**Finding a crystal with a chosen density among crystals of space group I-4m2**

Among 12 crystals of space group I-4m2, the aim is to find one whose density is 5.833 g/cm³, within 0.200 g/cm³. Each candidate is calculated in turn with LDA using Quantum ESPRESSO. The mean atomic mass of each candidate is already known and is listed below:

\begin{tabular}{lr}
\hline
candidate & mean atomic mass (u) \\
\hline
GeSb2Se4 & 90 \\
SiGeSn2O8 & 39 \\
KGaF4 & 31 \\
NbNiRuSi2 & 62 \\
GaIn2As3 & 87 \\
TiTaPN & 68 \\
ZrGeO4 & 38 \\
B3AsP2 & 28 \\
ZnHg2Te3 & 142 \\
ZnCd2S3 & 64 \\
ZrBN2Cl & 33 \\
YScAl2N4 & 30 \\
\hline
\end{tabular}

Earlier results for crystals of space group I-4m2 show that those with a higher mean atomic mass mostly have a higher density. This guides the choice of the next candidate.

Starting with KGaF4, the density comes out at 3.571 g/cm³.

The value falls short of the target. Next is TiTaPN, which has a higher mean atomic mass (68 u), and it gives 8.982 g/cm³.

A linear estimate places the target at a mean atomic mass of about 46 u. The nearest candidate still available is SiGeSn2O8, with 39 u, and its result is 5.960 g/cm³.

That matches the target of 5.833 g/cm³, and the search stops with this crystal.